# The strain normal to the plane of Al2InNi (P2/m) as a function of biaxial strain in the (001) plane

The aim is to find, by calculation with PBE in VASP 6.6.1, the biaxial strain in the (001) plane for which the strain normal to the plane of Al2InNi (P2/m) equals 0.925 % within 0.200 %. Calculations are available at -2.4, -1.2, +1.2 and +2.4 % and at no other settings.

A first calculation is made at +2.4 % and returns −1.333 %. The value so far is too low. Since a crystal that is stretched in a plane usually gets thinner across it, the next setting is −1.2 %, which gives 1.023 %.

That is close enough to the target of 0.925 %, so no further run is needed. By interpolation between the runs, a value of exactly 0.925 % lies at about −1.05 %.